Which of 11 crystals of space group Cc that contain oxygen has a formation energy of −3.17 eV/atom, within 0.03 eV/atom? Each candidate is calculated in turn. The calculations use PBEsol in VASP. Each candidate already has a calculated volume per atom. The values are as follows.

| candidate | volume per atom (Å³) |
|---|---|
| BaBrClO6 | 17.65 |
| NbVO5 | 11.16 |
| MgZn3O4 | 11.85 |
| MgZnSiGeO6 | 11.16 |
| LaScBe2O5 | 10.90 |
| Ga2PbO4 | 15.05 |
| ScInO3 | 11.80 |
| LiNbSO2 | 13.21 |
| BaGa2O4 | 15.76 |
| BaSeO | 24.49 |
| Sr2SeSO2 | 20.91 |

The candidates are crystals of space group Cc that contain oxygen. For such crystals of space group Cc that contain oxygen, earlier results link a larger volume per atom with a higher formation energy in most cases. The choice relies on this link.

1. The opening candidate is NbVO5, with a result of −2.54 eV/atom.
2. This lies above the target. The search moves to a smaller volume per atom. The candidate is LaScBe2O5 (10.90 Å³), and it gives −3.16 eV/atom.

The match is found. The search ends here, after two runs.